Search over the thickness of a film with (110) faces for a target band gap of Mg2ZnCdO4 (P4mm)

The question was at which thickness of a film with (110) faces Mg2ZnCdO4 (P4mm) would have a band gap of 2.304 eV, to within 0.020 eV. Calculations with HSE06@PBE in GPAW 26.7.0 were used to answer it. The atomic positions and cell shapes came from an earlier relaxation with PBE. The only settings at which runs could be carried out were 4.4, 6.6, 8.9 and 11.1 Å.

The first setting tried was 4.4 Å, and the result was 2.769 eV. With the first result too high at the outermost setting, only one direction was left to search. I then ran 8.9 Å, and it gave 2.458 eV. The change went the right way but fell short of the target, so I went further, to 11.1 Å. It gave 2.294 eV. As this was close enough to 2.304 eV, the search was finished.